## Finding the biaxial strain in the (0001) plane that gives TaGaGeC (P3m1) the wanted in-plane stress

For TaGaGeC (P3m1), we search for the biaxial strain in the (0001) plane that gives an in-plane stress of 2.1 GPa within 0.4 GPa, calculating each setting with PBE in GPAW. Keep in mind that calculations are available only at -2, -1, +1 and +2 %, so the answer has to be one of these settings.

The first run, at −2 %, gives −4.4 GPa. So far the result is too low. Recall that more stretching needs more tensile stress. Following that, we try −1 % next and obtain −2.1 GPa. A linear estimate from the last two points puts the target near +0.8 %. We take the closest setting, +1 %, and obtain 1.9 GPa. That is within the tolerance, which ends the search after three runs.